### Matching a target volume per atom across crystals that contain gadolinium

The goal is a volume per atom of 11.54 Å³, within 0.50 Å³, among 12 crystals that contain gadolinium. We calculate candidates one by one with PBE+U in VASP.

The known mean atomic mass of every candidate appears in the following table.

```
candidate	mean atomic mass (u)
Gd2ZnIrO6 (P2_1/c)	66.81
LaGd2Ni13C2 (P6/mmm)	68.91
EuGdMgP2 (Cmc2_1)	79.09
GdIn6Au6 (C2/m)	156.00
Gd2Rh4IrB4 (Fmmm)	87.42
SrGd2Al2O7 (I4/mmm)	47.34
Gd3Ga8IrRu2 (Immm)	101.71
Gd3In2As4 (Pnnm)	111.23
Gd2SeS2 (Pnma)	91.52
Gd2NiPtP2 (Pmc2_1)	105.04
Gd2CuGe2O8 (Cm)	50.10
Gd2AgGe3 (Fmmm)	106.71
```

Earlier results for crystals that contain gadolinium show that those with a higher mean atomic mass mostly have a larger volume per atom. We use this to guide the choice. The first candidate is Gd2SeS2, and its volume per atom comes out as 23.74 Å³. Too high, so we pick SrGd2Al2O7, with a lower mean atomic mass of 47.34 u, and get 11.62 Å³. This is the crystal we look for, and no further candidates are needed.